**Screening of films that contain magnesium for a target surface energy**

We searched 11 films that contain magnesium for a crystal whose surface energy equals 0.735 J/m² to within 0.070 J/m², calculating one candidate at a time with PET-OMat-S+D3(BJ) in UPET.

Values of the mean nearest-neighbour distance from earlier calculations are given for all candidates in the table that follows.

```
candidate         crystal structure    film  mean nearest-neighbour distance (Å)
MgSb2O6(100)               P4_2/mnm   9.5 Å                                 1.98
MgCdSe2(11-20)                 P3m1   6.5 Å                                 2.56
KMgAs(100)                   P4/nmm  11.4 Å                                 2.88
MgZnO2(010)                      Cm   6.5 Å                                 1.92
Mg2SiSnN4(100)                  I-4   7.1 Å                                 1.86
MgZn4Se4S(11-20)                R3m   4.0 Å                                 2.37
Mg3Se2S(10-10)                P-3m1  13.1 Å                                 2.53
MgVO3(010)                     Cmcm   5.1 Å                                 1.84
MgSn2O3(010)                 P2_1/m   4.0 Å                                 2.06
MgSiO3(100)                    C2/m  10.3 Å                                 1.78
MgSiN2(100)                  Pna2_1   8.0 Å                                 1.77
```

Earlier results for films that contain magnesium showed that those with a larger mean nearest-neighbour distance mostly had a lower surface energy. This guided the choice of candidates.

For MgSb2O6(100), the first crystal calculated, the result was 1.543 J/m². Since the value exceeded the target, the next candidate had a larger mean nearest-neighbour distance. This was MgZn4Se4S(11-20) (2.37 Å), which gave 0.467 J/m². As the last result was too low, the search moved to a smaller mean nearest-neighbour distance and took MgSn2O3(010) (2.06 Å), giving 0.757 J/m². This crystal was therefore the one sought, and the search ended.